## ZnCdBr2Cl2 (Cm): biaxial strain in the (100) plane required for a target minimum direct gap

At what biaxial strain in the (100) plane does the minimum direct gap of ZnCdBr2Cl2 (Cm) come to 3.728 eV, within 0.030 eV? This is settled by calculations with r2SCAN+D3(BJ) in GPAW 26.7.0. Runs could be performed at 0, +1, +2 and +3 % and at no other settings.

Starting at 0 %, the result is 3.980 eV. The first run, at the extreme end of the available settings, gives a value above the target, so only the settings on one side remain. The next is +2 %, which gives 3.801 eV. A straight line through the last two runs reaches the target at about +2.8 %. The nearest available setting, +3 %, gives 3.650 eV. The target of 3.728 eV lies between the results for the neighbouring settings +2 % and +3 %, yet neither comes within the tolerance. The closer is +2 %, with 3.801 eV, and a straight line between the two results reaches the target at about +2.5 %.